The question is simple to state: what biaxial strain in the (0001) plane gives AlGa3O6 (R3) a volume per atom of 9.45 Å³, to within 0.04 Å³? Calculations with MACE-MPA-0 in MACE provide the answer. I can only run the calculation at the following settings: -3, -1.5, 0, +1.5 and +3 %.

I start with a run at 0 % and obtain 9.63 Å³.

My result is too high at this point. Since stretching a crystal usually gives it more volume, the next setting should be −1.5 %. It gives 9.45 Å³. This is within the tolerance, so the search ends here.